The task is to find which of 10 crystals of space group Cm has a transverse speed of sound of 1.395 km/s, within 0.060 km/s. The transverse speed of sound is calculated one candidate at a time with SevenNet-l3i5 in SevenNet. We already have the volume per atom of each candidate from previous calculations. They are:

\begin{tabular}{lr}
\hline
candidate & volume per atom (Å³) \\
\hline
W3GeSn2O15 & 12.71 \\
MgZnCd2Hg2O6 & 15.86 \\
ScAlGa2N4 & 9.94 \\
Mg4ZnCdO6 & 12.98 \\
Ca2MgCd2HgO6 & 15.79 \\
W3Si5Ge & 14.01 \\
HfTi2NbO8 & 13.39 \\
Ni3AgSn2Sb & 17.71 \\
ZnCd2Hg3Te3Se3 & 32.33 \\
In2SiSnO7 & 13.84 \\
\hline
\end{tabular}

For crystals of space group Cm, earlier results suggest a trend: the volume per atom and the transverse speed of sound tend to move in opposite directions, so those with a larger volume per atom mostly have a lower transverse speed of sound. This guides which one to pick.

I started with W3Si5Ge, which gives 3.085 km/s. That is too high, so the next candidate should have a larger volume per atom: ZnCd2Hg3Te3Se3, with a volume per atom of 32.33 Å³. It gives 1.354 km/s. That is close enough to 1.395 km/s, so the search stops with this crystal.